# Pressure required for a given band gap of AlB4As2N3 (Cm)

Calculations with r2SCAN+D3(BJ), carried out in VASP, are used to find the pressure that brings the band gap of AlB4As2N3 (Cm) to 0.564 eV, within 0.030 eV. Calculations are available only at the following settings: 0, 1, 2, 3 and 4 GPa.

The first run, at 0 GPa, gives 0.936 eV. Too high a value at the very first setting, which lies at one end of the range, leaves settings on one side only. Of these, 1 GPa is tried next and gives 0.727 eV. On a straight line through the previous two results the target falls at about 1.8 GPa. Running at 2 GPa, the nearest setting, gives 0.573 eV. Here the result is close enough to 0.564 eV to fall within the tolerance, which ends the search.